Which of 16 crystals that contain sulfur has an effective hole mass of 1.524 mₑ, within 0.030 mₑ? To answer this, we calculated the effective hole mass of the candidates one at a time, with PBEsol in CP2K 2026.2. Earlier calculations have already given the band gap for every candidate, and these values are collected in the following table.

<table>
<tr><th>candidate</th><th>structure</th><th>band gap (eV)</th></tr>
<tr><td>KYSO</td><td>P2/m</td><td>2.12</td></tr>
<tr><td>Ca4SO3</td><td>Pm-3m</td><td>2.77</td></tr>
<tr><td>Al2Au2SeS3</td><td>C2</td><td>1.45</td></tr>
<tr><td>NbBS4</td><td>I4_1/amd</td><td>0.44</td></tr>
<tr><td>K2Y2SO3</td><td>Pm</td><td>2.67</td></tr>
<tr><td>CsLuSeS</td><td>P2/m</td><td>1.79</td></tr>
<tr><td>GeSO3</td><td>P2_1/m</td><td>3.10</td></tr>
<tr><td>Zn2Cd2HgS5</td><td>R3m</td><td>0.57</td></tr>
<tr><td>Cd5Se2S3</td><td>R3m</td><td>0.50</td></tr>
<tr><td>CdPb2S3</td><td>P-3m1</td><td>0.60</td></tr>
<tr><td>BaZn4Pb7S12</td><td>Pm</td><td>1.27</td></tr>
<tr><td>Zn4CdSe2S3</td><td>R3m</td><td>1.08</td></tr>
<tr><td>CdPbSeS</td><td>R3m</td><td>0.46</td></tr>
<tr><td>AlGaS3</td><td>R-3</td><td>1.45</td></tr>
<tr><td>SrMgS2</td><td>P4/mmm</td><td>1.50</td></tr>
<tr><td>Zn2Cd2Te2SeS</td><td>Amm2</td><td>0.38</td></tr>
</table>

Earlier results for crystals that contain sulfur show that those with a larger band gap mostly also have a larger effective hole mass, and this was used to guide the choice of candidates.

We began with BaZn4Pb7S12 and obtained an effective hole mass of 0.401 mₑ. This is too low, so we turned next to a crystal with a larger band gap, namely GeSO3, whose band gap is 3.10 eV. It gave 1.528 mₑ. That matches the target of 1.524 mₑ, and the search was complete.